**Finding the biaxial strain in the (0001) plane that gives HfS2 (CdI2 type) a target density**

Goal of this workflow: a density of 6.79 g/cm³ (within 0.03 g/cm³) for HfS2 (CdI2 type), reached by adjusting the biaxial strain in the (0001) plane. Each run is an LDA calculation in Quantum ESPRESSO 7.5. Calculations are possible at -3, -1.5, 0, +1.5 and +3 %, and at no other settings.

The first run, at 0 %, gives 6.44 g/cm³.

Running −1.5 % next gives 6.60 g/cm³. This setting was chosen because the value was too low and stretching a crystal usually lowers its density.

A linear estimate from the last two runs suggests −3.3 %. The nearest setting on offer is −3 %, and it gives 6.78 g/cm³.

This meets the target within the tolerance. The search took three runs in total.